**Picking a crystal with a set band gap from crystals of space group P4mm that contain oxygen**

The question is which of 9 crystals of space group P4mm that contain oxygen has a band gap of 1.169 eV, within 0.100 eV. To answer it, the band gap is calculated with PBE in GPAW 26.7.0, one candidate after the other. The formation energy of each candidate is known from earlier calculations and is listed below.

| candidate | formation energy (eV/atom) |
|---|---|
| SrZrO3 | -3.2649 |
| BaSrTiRuO6 | -2.4261 |
| NaHf2BiO6 | -2.5698 |
| BaTiO3 | -3.0665 |
| Ti2SnPb3O9 | -1.9785 |
| SrTiO3 | -3.1213 |
| MgTiO3 | -2.7223 |
| MnIrBi2O6 | -0.9507 |
| CaTiO3 | -3.0809 |

Within crystals of space group P4mm that contain oxygen, those with a higher formation energy have mostly shown a smaller band gap in earlier results, and this guides the search. First in line is SrZrO3, with a calculated value of 3.377 eV. This is too high, so a crystal with a higher formation energy is tried next: Ti2SnPb3O9, whose formation energy is -1.9785 eV/atom. It gives 1.141 eV. The result is close enough to 1.169 eV, so this crystal is the one the search was looking for.